**A target maximum zone-centre phonon frequency without LO shift among crystals that contain cadmium**

Among 10 crystals that contain cadmium, I look for one with a maximum zone-centre phonon frequency without LO shift of 258 cm⁻¹, allowing 30 cm⁻¹ either way. Each candidate is calculated separately with PET-OMat-S in UPET. From earlier calculations I already know the volume per atom of each candidate:

```
candidate            volume per atom (Å³)
Zn3Cd2SeS4 (R3m)                    23.15
CdCu4O5 (Cm)                        12.34
ZnCdW2O8 (P2)                       12.44
ZnCdBi4 (F222)                      33.91
CdHgS2 (R3m)                        26.55
Cd2BiCl (P-6m2)                     34.18
CdSiN2 (R-3m)                       16.05
CdCoO2 (P4/mmm)                     12.03
Cd3Hg2SeS4 (R3m)                    27.21
CdHF (half-Heusler)                 13.00
```

For crystals that contain cadmium, earlier results suggest that the maximum zone-centre phonon frequency without LO shift is mostly lower where the volume per atom is larger. I let this guide the search.

My first calculation is for CdSiN2, and it gives 1197 cm⁻¹.

That is too high, so I turn to a crystal with a larger volume per atom: Cd2BiCl, whose volume per atom is 34.18 Å³. It gives 155 cm⁻¹.

From the last two results, a straight line suggests a volume per atom near 32.39 Å³. I take ZnCdBi4, the nearest of those left at 33.91 Å³, and obtain 127 cm⁻¹.

For ZnCdBi4 the result went against the rule of thumb and away from the target. This tells me that more than the volume per atom matters, and I go on with the search. Since the value is too low, I choose a crystal with a smaller volume per atom, namely CdHgS2 at 26.55 Å³. Its result is 275 cm⁻¹.

That matches the target of 258 cm⁻¹, and I stop after four runs.